**Screening of crystals of two elements for a set minimum direct gap**

The aim is to find, among 15 crystals of two elements, one with a minimum direct gap of 3.16 eV, within 0.20 eV. Candidates are calculated one at a time with r2SCAN in GPAW. Relaxation of the structures had been done with r2SCAN+rVV10 in advance. For every candidate, the mean atomic mass is known in advance:

```
candidate         mean atomic mass (u)
PbSe (P6_3mc)                   143.09
SnS (Pnma)                       75.38
B2O3 (R-3c)                      13.92
GeO (P4/nmm)                     44.31
BN (P-6m2)                       12.41
BN (zinc blende)                 12.41
BN (Fmm2)                        12.41
MoCl6 (Im-3m)                    44.09
GaN (P-6m2)                      41.87
MoBr6 (Im-3m)                    82.20
SnS (Cmcm)                       75.38
GeSe (Pnma)                      75.80
CsF (rock salt)                  75.95
SiC (P-6m2)                      20.05
CdI2 (CdI2 type)                122.07
```

For crystals of two elements, earlier results indicate that the minimum direct gap is mostly smaller where the mean atomic mass is higher, which informs the choice of candidate. First, BN (zinc blende) is calculated, giving 9.57 eV. CdI2 follows, as its mean atomic mass of 122.07 u is higher and the last result was too high. The result is 3.12 eV. That value lies within the tolerance, and the search among crystals ends here after two runs.